It was to be determined at which strain along [1-100] under uniaxial stress the mean nearest-neighbour distance of VSnSeS3 (P3m1) comes to 2.4680 Å within 0.0020 Å. Calculations were performed with VASP at the PBE+D3(BJ) level. Runs are available at -3.6, -2.4, -1.2 and 0 % only.

Initially, 0 % was used, and 2.4987 Å was obtained.

So far the result is too high. It is known that stretching a crystal usually moves its atoms apart. Accordingly, -1.2 % is chosen as the next setting, and 2.4876 Å is obtained.

A straight line through the last two runs reaches the target at about -3.3 %. The nearest available setting, -3.6 %, was used next and gave 2.4675 Å.

This lies within the tolerance, and the search is ended.